Here we search for the biaxial strain in the (001) plane that brings the elastic constant C33 of AlB2N3 (I-4m2) to 581.10 GPa within 5.00 GPa, using PBEsol in Quantum ESPRESSO. The available settings are -1.6, -0.8, 0, +0.8 and +1.6 %, and no others can be used for a run.

We start at 0 % and obtain 606.39 GPa.

We are above the target and need a second point to find the direction. At +1.6 % the result is 553.88 GPa.

Fitting a straight line through the last two results gives about +0.77 %. The next run is at +0.8 %, as close as we can get, and it gives 579.61 GPa.

Since this lies within the tolerance, we stop here.